Which of 10 crystals of space group P4_2nm that contain fluorine has a lattice parameter a of 4.67 Å, within 0.01 Å? Runs with PBE+U in VASP test one candidate at a time.

Each candidate's mean atomic mass is already available:

| candidate | mean atomic mass (u) |
|---|---|
| ZnCrAgF6 | 38 |
| VInCoF6 | 38 |
| LiCrCuF6 | 26 |
| NaNi2F6 | 28 |
| NaCrNiF6 | 28 |
| FeAgRhF6 | 42 |
| MgCrHgF6 | 43 |
| NaMnAgF6 | 33 |
| InNiCuF6 | 39 |
| LiMnRhF6 | 31 |

Among crystals of space group P4_2nm that contain fluorine, a higher mean atomic mass mostly goes with a larger lattice parameter a, according to earlier results. We use this to choose the next candidate. The first candidate, NaNi2F6, gives 4.80 Å. The last result is too high, so the search moves to a lower mean atomic mass. LiCrCuF6 (26 u) gives 4.66 Å. It meets the target of 4.67 Å within the tolerance. The search stops after two runs.